**Finding the biaxial strain in the (001) plane that gives FeNi2Mo (Pmmm) a target density**

The question is at which biaxial strain in the (001) plane the density of FeNi2Mo (Pmmm) reaches 9.213 g/cm³, within 0.030 g/cm³. This is answered by calculations with PBEsol in VASP. Only a fixed set of settings can be used for the runs, namely 0, +1, +2 and +3 %.

The initial run was done at 0 % and yields 9.550 g/cm³. The value so far is too high. Since stretching a crystal usually lowers its density, the next run uses +1 %, which gives 9.422 g/cm³. A linear estimate from the last two runs puts the target at about +2.6 %. The closest setting available, +3 %, was used and gives 9.159 g/cm³. Since the target falls between the values obtained at +1 % and +3 %, a run at +2 % was made, giving 9.291 g/cm³. The closest result is 9.159 g/cm³, obtained with +3 %, and it is still outside the tolerance. The target of 9.213 g/cm³ lies between the results for +2 % and +3 %, which are neighbouring settings, so no further setting can be tried. Linear interpolation gives about +2.6 % as the point where the target would be reached.